Searching among crystals of four elements for a wanted minimum direct gap

The task is to pick, from 8 crystals of four elements, the one whose minimum direct gap is 5.511 eV within 0.200 eV. We work through the candidates one by one, using HSE06+D3(BJ)-ATM in the unnamed code. The geometry of each crystal comes from an earlier relaxation with r2SCAN, a separate method. We already have the mean atomic mass for all the candidates, as listed here.

```json
[
  {"candidate": "Bi4PIO4 (C2/m)", "mean atomic mass (u)": 106},
  {"candidate": "KTi2BiO6 (Fm-3m)", "mean atomic mass (u)": 44},
  {"candidate": "NaMgBO3 (C2/c)", "mean atomic mass (u)": 18},
  {"candidate": "NaMgAlO3 (C2/c)", "mean atomic mass (u)": 20},
  {"candidate": "BaSrHf2O6 (Imm2)", "mean atomic mass (u)": 68},
  {"candidate": "Bi4AsIO4 (C2/m)", "mean atomic mass (u)": 110},
  {"candidate": "NaMgGaO3 (C2/c)", "mean atomic mass (u)": 28},
  {"candidate": "Ba3ZrTi2O9 (Amm2)", "mean atomic mass (u)": 50}
]
```

For crystals of four elements, earlier results suggest that a higher mean atomic mass usually goes with a smaller minimum direct gap. This helps us decide which candidate to try.

First up is Ba3ZrTi2O9, for which we obtain 3.769 eV. Since the value falls short, we look for a lower mean atomic mass. NaMgBO3 has 18 u, and its result is 5.663 eV. This lies within the tolerance, so the search ends with this crystal.